Searching crystals that contain selenium for a target density

We search among 11 crystals that contain selenium for one with a density of 7.20 g/cm³ within 0.10 g/cm³, computing one candidate at a time with r2SCAN in the unnamed plane-wave code. The candidates and their known mean atomic mass are:

```
candidate           mean atomic mass (u)
BaPdSe3 (P6_3/mmc)                    96
Sn3Se2S (Immm)                        91
SnPb3Se4 (C2/m)                      132
GeSnSeS3 (P1)                         61
AgAsSeS (R3m)                         73
Cd4PbSe5 (C2/m)                      105
RbCd2AsSe (I-4m2)                     93
InCuSeS (P1)                          72
NaYSe2 (R-3m)                         67
LiGaSiSe4 (I-4)                       60
Mg3ZnSe2S2 (C2)                       45
```

Earlier results for crystals that contain selenium show that those with a higher mean atomic mass mostly have a higher density. This guides the choice of the next candidate.

The search opens with Sn3Se2S. Its density is 5.73 g/cm³. To raise the result, we pick Cd4PbSe5, whose mean atomic mass is higher at 105 u. The calculation gives 7.24 g/cm³. This crystal is the one the search looks for, and the search ends after two runs.